# The mean nearest-neighbour distance of Si5Ge5Sn2C2 (R3m) as a function of strain along [0001] under uniaxial stress

For Si5Ge5Sn2C2 (R3m), we seek the strain along [0001] under uniaxial stress at which the mean nearest-neighbour distance comes to 2.2686 Å within 0.0010 Å, using PBE calculations in Quantum ESPRESSO 7.5. Calculations are available only at -2, -1, 0, +1 and +2 %, so the answer must be chosen from these settings.

Starting at 0 % gives 2.2782 Å.

It is known that stretching a crystal usually moves its atoms apart. The present value is too high, so the search moves to −1 % and obtains 2.2733 Å.

From a linear estimate based on the last two runs, the target should lie near −2.0 %. The run at −2 %, the nearest available setting, gives 2.2684 Å.

With this result inside the tolerance, the search stops.

The table that follows gives each run in turn, from first to last.

```json
[
  {"strain (%)": 0, "mean nearest-neighbour distance (Å)": 2.2782},
  {"strain (%)": -1, "mean nearest-neighbour distance (Å)": 2.2733},
  {"strain (%)": -2, "mean nearest-neighbour distance (Å)": 2.2684}
]
```